Target effective hole mass among crystals of space group P3m1 that contain sulfur

Task: find which of 8 crystals of space group P3m1 that contain sulfur has an effective hole mass of 0.369 mₑ within 0.010 mₑ, calculating the effective hole mass with r2SCAN in Quantum ESPRESSO 7.5 for one candidate at a time. All structures had been relaxed with PBE first. Band gap for each candidate, from earlier calculations:

```
candidate  band gap (eV)
MgZn2CdS4            2.0
Zn3HgS4              1.1
MgHgS2               1.0
ScCuS2               1.2
Zn2CdHgS4            0.9
Cd2HgS3              0.5
ZnHgS2               0.6
Li4S3O               0.9
```

The choice is guided by earlier results for crystals of space group P3m1 that contain sulfur: a larger band gap mostly means a larger effective hole mass.

MgZn2CdS4 comes first and yields 0.578 mₑ. To come down, the search turns to a smaller band gap: ScCuS2 (band gap 1.2 eV) yields 0.569 mₑ. Too high, hence Zn2CdHgS4, with band gap 0.9 eV, which is smaller. It gives 0.365 mₑ. This matches 0.369 mₑ within the tolerance, so this crystal is the one looked for.